## Search among films that contain aluminium for a target electron affinity

Among 13 films that contain aluminium, one with an electron affinity of 3.5 eV within 0.1 eV is sought. PBEsol+D3 calculations in SIESTA treat one candidate at a time. Structures used here come from an earlier relaxation with PBEsol. For each candidate, the band gap is known from earlier calculations:

```
candidate           crystal structure    film  band gap (eV)
Al3Ga2Sb4As(11-20)                R3m   8.6 Å           0.71
LiAlS2(11-20)                    P3m1   5.6 Å           2.85
Al2O3(11-20)                     R-3c   7.2 Å           3.16
AlB2N3(100)                     I-4m2   6.8 Å           1.40
AlGaInSb3(100)                   Imm2   8.9 Å           0.70
AlIn3P4(11-20)                   P3m1   4.1 Å           2.02
Al5As4P(010)                       Cm   8.0 Å           1.10
Al4GaP5(11-20)                    R3m   5.8 Å           0.30
LiAlO2(001)                  P4_12_12   4.7 Å           3.54
AlGa2As2P(11-20)                 P3m1   7.9 Å           1.06
AlGaAg2As2I2(100)                  C2   9.2 Å           0.64
NaLiAl2Se4(110)                C222_1  13.2 Å           2.47
GaAlN2(11-20)                    P3m1   6.3 Å           2.32
```

Among films that contain aluminium, a larger band gap has mostly gone with a smaller electron affinity in earlier results. The choice of the next candidate relies on this, within films that contain aluminium only.

NaLiAl2Se4(110) comes first and gives 2.8 eV. This is too low, so a crystal with a smaller band gap is next: Al5As4P(010), with 1.10 eV. It gives 4.2 eV. The last two results, joined by a straight line, point to a band gap of about 1.79 eV. Of the remaining crystals, AlIn3P4(11-20) (2.02 eV) is nearest, with 3.5 eV. Target reached: AlIn3P4(11-20) gives 3.5 eV, after three runs in total.